The task is to find the biaxial strain in the (0001) plane at which the mean nearest-neighbour distance of BAs (P6_3/mmc) reaches 1.9507 Å, within 0.0020 Å. LDA calculations in GPAW provide the answer. We can run calculations only at -1, -0.5, 0, +0.5 and +1 %.

Starting at 0 %, the result is 1.9317 Å. The current result is too low, and stretching a crystal usually moves its atoms apart. The search therefore tries +1 % next and obtains 1.9509 Å. This lies within the tolerance around the target of 1.9507 Å, so the search stops after two runs. Interpolating between the runs, exactly 1.9507 Å would occur at about +0.990 %.